Worked example: which biaxial strain in the (001) plane yields the wanted volume per atom for TeSe11 (C2)

The task is to find the biaxial strain in the (001) plane that brings the volume per atom of TeSe11 (C2) to 25.226 Å³, within 0.080 Å³. Each run is a calculation with PBE+D3(BJ) in VASP 6.6.1. Only the settings -1.2, 0, +1.2 and +2.4 % are available for the calculations.

Step 1: run at +1.2 %. The value is 25.413 Å³. We have a value that is too high. It is known that stretching a crystal usually gives it more volume. That points the search toward -1.2 %. With -1.2 % we obtain 24.568 Å³. The target is enclosed by the runs at -1.2 % and +1.2 %. A run at 0 %, inside this range, gives 24.989 Å³. The settings 0 % and +1.2 % are neighbours. The target 25.226 Å³ lies between their results. Neither result is within the tolerance, however. The closer of the two is +1.2 %, with 25.413 Å³. A straight line between the two results reaches the target at about +0.7 %.